### Tuning the in-plane stress of HfTi3O8 (Cm) through the biaxial strain in the (100) plane

Which biaxial strain in the (100) plane brings the in-plane stress of HfTi3O8 (Cm) to -3.88 GPa, give or take 0.50 GPa? The answer comes from PET-OMat-S+D3(BJ) calculations in UPET. The data set covers -2, -1, +1 and +2 % and no intermediate settings.

Starting at +2 % gives a value of 5.08 GPa. The value so far is too high. Since more stretching needs more tensile stress, the next run uses -1 %, which gives -2.72 GPa. That step moved in the right direction without reaching the target. A run at -2 %, further on, gives -5.39 GPa. The search ends without a match. Results for the neighbouring settings -2 % and -1 % enclose the target of -3.88 GPa, yet both fall outside the tolerance. Of the two, -1 % comes closest, at -2.72 GPa. Linear interpolation places the target at about -1.4 %.